The search covers 13 crystals that contain indium, looking for a density of 4.22 g/cm³ within 0.10 g/cm³. I calculated the density for one candidate at a time, with rev-vdW-DF2 in Quantum ESPRESSO 7.5. The table below gives the mean atomic mass of each candidate, which was known in advance.

| candidate | structure | mean atomic mass (u) |
|---|---|---|
| In6Sn3Te11Se | Cm | 120 |
| InSe | I4/mmm | 97 |
| AlInB2N4 | P3m1 | 27 |
| GaInBr2Cl2 | C2/m | 69 |
| InBiS2 | P3m1 | 97 |
| In2SnTe2Se2 | R3m | 109 |
| InBPN | P-6m2 | 43 |
| InCuSn | I4mm | 99 |
| InBN2 | R32 | 38 |
| GaInSe2 | I4cm | 86 |
| GaIn5Se4S2 | Cm | 85 |
| Al3InSe4 | Cm | 64 |
| GaIn3Se2S2 | Pm | 80 |

Among crystals that contain indium, a higher mean atomic mass has mostly gone with a higher density in earlier results. I used that to guide the choice.

The first candidate is GaIn5Se4S2, and its density comes out at 5.06 g/cm³. This is more than the target, which points toward a lower mean atomic mass. Al3InSe4, with 64 u, gives 4.07 g/cm³. The last two results, joined by a straight line, reach the target at a mean atomic mass near 67 u. GaInBr2Cl2 is the nearest remaining candidate, at 69 u, and comes out at 4.24 g/cm³. That is close enough to 4.22 g/cm³, so the search stops with this crystal.